### Adjusting biaxial strain in the (001) plane to reach a set band gap for ScB2N3 (Cm)

At which biaxial strain in the (001) plane does the band gap of ScB2N3 (Cm) come to 0.534 eV, within 0.010 eV? This is determined by calculations with LDA in CP2K 2026.2. Structures used here come from an earlier relaxation with PBE. No settings other than 0, +0.5, +1 and +1.5 % can be run.

Starting at +0.5 %, the result is 0.356 eV. Below target. A run at +1.5 % is added to determine the direction and returns 0.536 eV. The search ends here, since the result is close enough to the target. Total: two runs. Interpolation gives approximately +1.489 % for an exact value of 0.534 eV.